Finding the biaxial strain in the (001) plane at which ZnSe (P4/nmm) reaches a given density

In this exercise we look for the biaxial strain in the (001) plane at which ZnSe (P4/nmm) has a density of 5.379 g/cm³, within 0.004 g/cm³. The calculations are done with r2SCAN+D3(BJ) in the unnamed plane-wave code. The setting cannot be varied freely here, because results can be obtained at -3, -1.5, 0, +1.5 and +3 % and at no other values.

Starting at 0 %, we find 5.406 g/cm³. So far the value is too high. Since stretching a crystal usually lowers its density, the next setting should lie on the side that corrects this, and we therefore try +3 %, which gives 5.372 g/cm³. The results at 0 % and +3 % bracket the target, so we choose +1.5 % between them. This gives 5.382 g/cm³. Since this is close enough to the target of 5.379 g/cm³, no further runs are needed. Interpolation between the calculated points puts the setting for exactly 5.379 g/cm³ at roughly +1.95 %.